For GeS (single layer), the band gap depends on the biaxial strain in its plane. The aim is to find the setting that gives 1.60 eV within a tolerance of 0.01 eV, and PBEsol calculations in FLEUR are used for this. Prior to these calculations, each crystal structure was relaxed with PBE. The settings at which a calculation may be performed are restricted to -0.5, 0, +0.5 and +1 %.

First, the calculation is carried out at 0 %. The result is 1.62 eV. As the result lies too high and one run gives no direction, a second calculation is carried out at +1 %. It yields 1.73 eV. As the last step led away from the target, the next run is placed on the other side, at -0.5 %, giving 1.55 eV. The target 1.60 eV lies between the results for the neighbouring settings -0.5 % and 0 %, but neither result falls within the tolerance. The closest is obtained with 0 %, namely 1.62 eV. A straight line between the two results reaches the target at about -0.14 %.

The table below lists the runs described above, in the order in which they were performed.

| strain (%) | band gap (eV) |
|---|---|
| 0 | 1.62 |
| 1 | 1.73 |
| -0.5 | 1.55 |